### Tuning the density of Fe3Ni5Pt2 (C2/m) through the biaxial strain in the (001) plane

For Fe3Ni5Pt2 (C2/m), where does the density hit 11.732 g/cm³, to within 0.040 g/cm³, as we vary the biaxial strain in the (001) plane? We find out with PET-OMat-S in UPET 0.3.1. Now, runs can be done at 0, +1.5, +3 and +4.5 %, but not at any other setting.

Beginning at 0 %, the result is 12.113 g/cm³. The value so far is too high, and since stretching a crystal usually lowers its density, the next setting to try is +1.5 %, which gives 11.727 g/cm³.

So we have hit the target of 11.732 g/cm³ within the tolerance, and it took two runs in total. For exactly 11.732 g/cm³, interpolation between the runs gives about +1.48 %.